This entry records a search for the biaxial strain in its plane at which MoTeSe (single layer) has a minimum direct gap of 1.29 eV, to within 0.02 eV. All runs use WC in FLEUR MaX-R8.1. Prior to these calculations, all structures had been relaxed using PBEsol. Calculations could be carried out only at the following settings: -2.4, -1.2, 0, +1.2 and +2.4 %.

The first run, at +2.4 %, gave 1.19 eV. Since the first run already sat at the end of the range and fell short of the target, the only settings left to test are on the opposite side. Setting +1.2 % was taken next and gave 1.29 eV. This result falls within the accepted tolerance around the target of 1.29 eV. No further setting was tested.